## Search over strain along [100] under uniaxial stress for a target band gap in BaSrHf2O6 (Cmmm)

At what strain along [100] under uniaxial stress does the band gap of BaSrHf2O6 (Cmmm) come to 3.636 eV, within 0.004 eV? To answer this, we carried out PBE calculations with CP2K. All structures were taken from an earlier relaxation with PBEsol. Only the settings -1.5, -0.75, 0, +0.75 and +1.5 % are accessible in these calculations.

A first run at −1.5 % gives 3.654 eV. Because the first run was made at an extreme setting and its value came out too high, the search can move in one direction only. With −0.75 %, the result is 3.637 eV. With this, the target of 3.636 eV is met within the tolerance, and the search is finished after two runs.